Among 10 crystals of space group R-3m that contain nitrogen, we looked for a density of 12.88 g/cm³ to within 0.40 g/cm³, calculating one candidate at a time with vdW-DF-cx in SIESTA 5.4.2.

The mean atomic mass was already known for every candidate and is listed below.

| candidate | mean atomic mass (u) |
|---|---|
| Hf3RuN4 | 87 |
| ScInN2 | 47 |
| HfTa2Nb2N5 | 80 |
| Sr2HN | 48 |
| Hf3TaN4 | 97 |
| ScGaN2 | 36 |
| Zr2HfV2N5 | 53 |
| Hf3NbN4 | 86 |
| ScAlN2 | 25 |
| Hf3TiN4 | 80 |

The choice followed earlier results for crystals of space group R-3m that contain nitrogen, in which a higher mean atomic mass was mostly accompanied by a higher density.

We started with ScAlN2, which gave 4.20 g/cm³. The value was below the target. We moved to a higher mean atomic mass and took HfTa2Nb2N5 (80 u), which gave 12.20 g/cm³. Joining the last two results by a straight line gave a mean atomic mass of about 85 u. We took Hf3NbN4, the nearest remaining candidate at 86 u, and got 12.51 g/cm³. It was within the tolerance, so this crystal was the one sought and the search stopped.